The search covers 9 crystals of space group P-1 and looks for a band gap of 3.02 eV ± 0.10 eV. Each candidate gets its own PBE calculation in GPAW. The geometries are those relaxed beforehand with PBEsol. The mean atomic mass of each candidate, known beforehand, appears below.

```
candidate      mean atomic mass (u)
Ca2MgBi2H4O10                 36.13
SiGeSn2O8                     38.84
MgWH2O5                       32.24
HfTaW2O8                      71.26
Li4GeO4                       18.27
Li4SiO4                       13.32
KNaGa2O4                      33.19
Li4SnO4                       23.39
K2SnSe3                       72.30
```

Among crystals of space group P-1, earlier results show that a higher mean atomic mass mostly goes with a smaller band gap. This guides the choice.

The first candidate is MgWH2O5, with a band gap of 4.47 eV. The value is too high. Next comes SiGeSn2O8, with a higher mean atomic mass of 38.84 u, and it gives 1.61 eV. From a straight line through the last two points, the target falls at a mean atomic mass of about 35.59 u. We take Ca2MgBi2H4O10 (36.13 u), the nearest one left, and get 1.51 eV. Contrary to the guide, the result for Ca2MgBi2H4O10 drifts from the target. The mean atomic mass is only part of the picture. Since the value is too low, we choose KNaGa2O4, whose mean atomic mass is lower at 33.19 u. Its result is 3.09 eV. This is the crystal sought. The search takes four runs in all.